Here we search 13 crystals of space group I-4m2 that contain nitrogen for one with a Young's modulus of 226.1 GPa, accepting a deviation of 10.0 GPa. The calculations, made one candidate at a time, use PET-OMAD-S in UPET. Earlier calculations have already given the formation energy of every candidate. These values are collected in the following table.

```
candidate  formation energy (eV/atom)
In3P2N                        −0.0301
Hf4CN                         −1.0346
Al2InAsN2                     −0.4277
AlIn2Sb2N                      0.1377
TaMoN                         −0.7563
In3AsN2                        0.0700
GaIn2N3                       −0.1684
InAg2IN2                       0.5218
Ti2Mo2CN                      −0.6994
AlGa2N3                       −0.8954
Hf4CN2                        −1.4478
AlCu2IN2                      −0.0626
AlIn2AsN2                     −0.2937
```

Among crystals of space group I-4m2 that contain nitrogen, a higher formation energy has mostly gone together with a lower Young's modulus in earlier results. This helps us decide which candidate to try next. To begin with, we calculate TaMoN and find a Young's modulus of 362.4 GPa. This is too high, so we next choose a crystal with a higher formation energy: AlCu2IN2, whose formation energy is −0.0626 eV/atom. It gives 113.2 GPa. If we draw a straight line through the last two results, we expect the target near a formation energy of −0.3769 eV/atom. The closest remaining crystal is Al2InAsN2 (−0.4277 eV/atom), which yields 120.1 GPa. The result falls short of the target. Following the rule of thumb, we move to a lower formation energy and calculate Ti2Mo2CN, whose formation energy is −0.6994 eV/atom. The result is 230.2 GPa. This is the crystal we were looking for, and the search ends here after four runs.